For LiNbO3 (R3c), find the strain along [1-100] under uniaxial stress at which the volume per atom comes to 10.52 Å³ within 0.01 Å³. Each run is a calculation with r2SCAN in the unnamed code. Results can be obtained for -3, -2, -1 and 0 %, and for no other settings.

At 0 %, the first run gives 10.58 Å³. Known from physics: stretching a crystal usually gives it more volume. With the current value too high, the search moves to -2 % and obtains 10.46 Å³. A straight line through the last two runs reaches the target at about -1.0 %. The nearest available setting is -1 %, which gives 10.52 Å³. The search therefore ends here, after three runs, with a result close enough to 10.52 Å³.